The aim of this part was to find the strain along [11-20] under uniaxial stress at which the transverse strain of LiTaO3 (R3c) reached 0.17 %, within 0.02 %. To answer this, calculations were run with LDA in SIESTA 5.4.2. For this question, the available settings were -1, -0.5, +0.5 and +1 %, and each run used one of these values.

A first run was made at -0.5 %. It gave 0.11 %.

At this point the value was too low. From physics, a crystal that is stretched in one direction usually shrinks across it. Following this, -1 % was run next and gave 0.22 %.

In the end no available setting worked. The target, 0.17 %, was between the values from -1 % and -0.5 %, and both missed the tolerance. The best of these was -1 % at 0.22 %. A linear fit between the two results suggested about -0.77 %.